We have 11 crystals of space group P-6m2 and want one whose heat capacity at 300 K is 19.5 J/(K·mol of atoms), give or take 0.2 J/(K·mol of atoms). The heat capacity at 300 K is calculated with VASP at the PBEsol level, one crystal at a time. Earlier calculations give the mean nearest-neighbour distance for every candidate, as shown here.

```
candidate  mean nearest-neighbour distance (Å)
Ta2MoN3                                   2.20
NbVN2                                     2.11
TiNbN2                                    2.14
NiIrRu2                                   2.57
ZrHfN2                                    2.26
SiGe                                      2.39
NiRh3                                     2.57
VWN2                                      2.11
ZrTiN2                                    2.18
Al2CuIr                                   2.57
Al3Pt                                     2.65
```

We can use earlier results for crystals of space group P-6m2 here: those with a larger mean nearest-neighbour distance mostly have a higher heat capacity at 300 K, so this guides the choice.

First, Al3Pt: the calculation gives 23.8 J/(K·mol of atoms). Too high. Following the rule of thumb, we move to a smaller mean nearest-neighbour distance and try ZrHfN2 (2.26 Å), which gives 19.5 J/(K·mol of atoms). This lies within the tolerance, so we have found our crystal after two runs.